I looked for the biaxial strain in the (0001) plane at which the volume per atom of ZnHgSeS (R3m) comes to 24.191 Å³, within 0.090 Å³, using PBEsol in VASP 6.6.1. Runs are possible only at -3, -1.5, 0, +1.5 and +3 %.

Starting at 0 % gives 23.805 Å³.

The value so far is too low. Since stretching a crystal usually gives it more volume, the next run was +3 %, which gave 24.688 Å³.

A linear estimate through the last two runs gives about +1.3 %. +1.5 % is the nearest setting there, with 24.244 Å³.

That is within the tolerance of the target, so the search ends here.